Target: a lattice parameter a of 5.68 Å for AlAs (zinc blende), within 0.04 Å. Setting varied: share of Al replaced by B. Each run is calculated with PBEsol in VASP. The workflow accepts 0, 25, 75 and 100 % as settings and no others.

A first calculation at 75 % gives 5.03 Å.

The value is below the target, and the direction is not yet known. A second run is made at 25 %, giving 5.46 Å.

The result moved toward the target but fell short, so the next run is at 0 %, further on. It gives 5.68 Å.

The target of 5.68 Å is met within the tolerance after three runs.

All runs from the steps above are collected in the following table in chronological order.

| share replaced (%) | a (Å) |
|---|---|
| 75 | 5.03 |
| 25 | 5.46 |
| 0 | 5.68 |